I am searching 13 crystals that contain selenium for an effective hole mass of 0.686 mₑ, within 0.010 mₑ, calculating one candidate at a time with PBEsol+D3(BJ) in SIESTA. The crystal structures had been relaxed with PBE+D3(BJ) before these calculations.

Here is the minimum direct gap of each candidate, as known from earlier work:

| candidate | structure | minimum direct gap (eV) |
|---|---|---|
| Ga4Te2SeS | P3m1 | 0.43 |
| Ga4Se3S | P3m1 | 0.85 |
| Ga3InTeSe3 | P3m1 | 0.33 |
| BiSbTeSe2 | R3m | 0.35 |
| BiSbTeSe2 | P2/m | 0.32 |
| In8Te2Se3S3 | Pm | 0.41 |
| Al4Te2SeS | P3m1 | 1.33 |
| Ga3In3Se4S2 | Cm | 0.51 |
| GaInSe2 | P-3m1 | 0.37 |
| Ga3In9TeSe6S5 | P31m | 0.54 |
| GaInSeS | Cm | 0.68 |
| Ga4TeSe3 | P3m1 | 0.40 |
| Sn3SeS5 | R3 | 1.21 |

For crystals that contain selenium, earlier results suggest that when the minimum direct gap is larger, the effective hole mass is mostly larger as well. That guides my next pick.

Candidate 1 is Ga3In3Se4S2. Result: 0.179 mₑ. Too low. I moved to Sn3SeS5, whose minimum direct gap is larger (1.21 eV), and got 0.692 mₑ. This is within tolerance, so the search ends here after two runs.